# A wanted band gap for AlGa2Sb3 (Imm2) by adjusting the strain along [100] under uniaxial stress

The question is which strain along [100] under uniaxial stress gives AlGa2Sb3 (Imm2) a band gap of 0.475 eV, with a tolerance of 0.002 eV. PBEsol calculations in GPAW settle it. Runs are restricted to -3, -2, -1 and 0 %, and the search is confined to these settings.

At 0 %, the first calculation gives 0.481 eV.
The opening run, at the extreme setting, gave a value above the target. That leaves settings on a single side, and −2 % came next, with a result of 0.444 eV.
With the target between the results at −2 % and 0 %, the run at −1 % follows and gives 0.475 eV.
That result is within the tolerance, and the search stops after three runs.